Target: a band gap of 1.17 eV, within 0.10 eV, for one of 11 crystals that contain aluminium. Calculations are done one at a time with revPBE in PySCF. Relaxation of the structures was done separately, with PBEsol, before the runs listed here.

Listed below is the mean atomic mass of every candidate, known in advance.

```
candidate     structure  mean atomic mass (u)
Al2GaP3            P3m1                  36.1
AlAs        zinc blende                  51.0
Sc5AlN6           P-6m2                  28.0
NbAlO4            P-4m2                  30.6
AlGaIn2Sb4        P-4m2                 101.7
Al3AsP2            Imm2                  36.3
Al2GaAs3           P3m1                  58.1
Al2GaBi3           P3m1                 125.1
Al2SbAs            P3m1                  62.7
ScAl3N4            P3m1                  22.7
LuAl3N4            P3m1                  39.0
```

Earlier results for crystals that contain aluminium show that those with a higher mean atomic mass mostly have a smaller band gap. This guides the choice.

The first calculation, for Al2SbAs, gives 0.36 eV.

The result lies below the target. The next candidate therefore has a lower mean atomic mass: Al3AsP2, at 36.3 u, which gives 1.60 eV.

The last two results, joined by a straight line, point to a mean atomic mass of about 45.5 u. Taking AlAs, at 51.0 u, gives 1.56 eV.

The result is above target. Next comes Al2GaAs3, whose mean atomic mass is higher at 58.1 u, and it gives 1.18 eV.

Close enough to 1.17 eV, so this crystal is the answer. Stopped after four runs.